**Screening crystals of 5 elements by formation energy**

Among 11 crystals of 5 elements, one with a formation energy of -3.625 eV/atom to within 0.100 eV/atom is sought. Each candidate in turn is calculated with r2SCAN in VASP 6.6.1.

From earlier calculations, the mean nearest-neighbour distances of the candidates are as follows.

```json
[
  {"candidate": "Al4NiCuRhRu", "structure": "Pm", "mean nearest-neighbour distance (Å)": 2.5268},
  {"candidate": "LaInCu2Te2O2", "structure": "P4mm", "mean nearest-neighbour distance (Å)": 2.4579},
  {"candidate": "NaLiSc2Hf4O12", "structure": "Pm", "mean nearest-neighbour distance (Å)": 2.0408},
  {"candidate": "Ni6IrRuSi6Ge2", "structure": "R3", "mean nearest-neighbour distance (Å)": 2.3840},
  {"candidate": "BaSrHfPbO6", "structure": "F-43m", "mean nearest-neighbour distance (Å)": 2.2437},
  {"candidate": "BaNaHfNbO6", "structure": "F-43m", "mean nearest-neighbour distance (Å)": 2.1771},
  {"candidate": "Hf4SiGeSn2O16", "structure": "P-4m2", "mean nearest-neighbour distance (Å)": 1.8570},
  {"candidate": "NaLiTaNbSe6", "structure": "Amm2", "mean nearest-neighbour distance (Å)": 2.4653},
  {"candidate": "Y2Sc2AlInN6", "structure": "P2/m", "mean nearest-neighbour distance (Å)": 2.2649},
  {"candidate": "SrCaHfTiO6", "structure": "F-43m", "mean nearest-neighbour distance (Å)": 2.1294},
  {"candidate": "SrMgZrVO6", "structure": "F-43m", "mean nearest-neighbour distance (Å)": 2.0930}
]
```

For crystals of 5 elements, previous results indicate that the formation energy is mostly higher where the mean nearest-neighbour distance is larger. The search uses this to select candidates. The first candidate is SrMgZrVO6, whose formation energy comes out as -2.936 eV/atom. To bring the value down, a crystal with a smaller mean nearest-neighbour distance is needed. NaLiSc2Hf4O12, with 2.0408 Å, gives -3.590 eV/atom. The value matches -3.625 eV/atom within the tolerance, so this is the crystal sought.